Searching films with (0001) faces for a target surface energy

The goal is to find, among 11 films with (0001) faces, one with a surface energy of 1.03 J/m² ± 0.08 J/m². Each candidate is calculated with rigid-ion Morse in LAMMPS. Known values of mean nearest-neighbour distance from earlier calculations are collected here for all candidates.

```
candidate,crystal structure,film,mean nearest-neighbour distance (Å)
ZnSnO3(0001),R-3,4.8 Å,1.95
SiO2(0001),P3_221,9.1 Å,1.55
Sc2O3(0001),R-3c,9.6 Å,2.00
TiNiO3(0001),R-3,4.6 Å,1.78
TiZnO3(0001),R-3,18.8 Å,1.92
MgSnO3(0001),R-3,14.3 Å,2.01
Al2O3(0001),R-3c,12.9 Å,1.77
MgO(0001),P6_3/mmc,8.5 Å,2.02
Gd2O3(0001),P-3m1,17.9 Å,2.31
Li2MnO2(0001),P-3m1,15.7 Å,2.03
MgSiO3(0001),R-3,9.2 Å,1.79
```

The choice of candidate follows a trend seen in earlier results for films with (0001) faces: a larger mean nearest-neighbour distance mostly comes with a lower surface energy.

First, TiNiO3(0001) is calculated, giving a surface energy of 2.41 J/m². Since the value is too high, we choose Li2MnO2(0001), whose mean nearest-neighbour distance is larger at 2.03 Å. The result is 0.69 J/m². From a linear estimate, the target lies at a mean nearest-neighbour distance of about 1.98 Å. Among the candidates left, Sc2O3(0001) is closest with 2.00 Å, giving 3.05 J/m². The result is above the target. We move to a larger mean nearest-neighbour distance and try MgO(0001) (2.02 Å), which gives 0.88 J/m². Too low. The next candidate, MgSnO3(0001), has a smaller mean nearest-neighbour distance of 2.01 Å and gives 0.98 J/m². With this result, the sought crystal is found and the search is complete.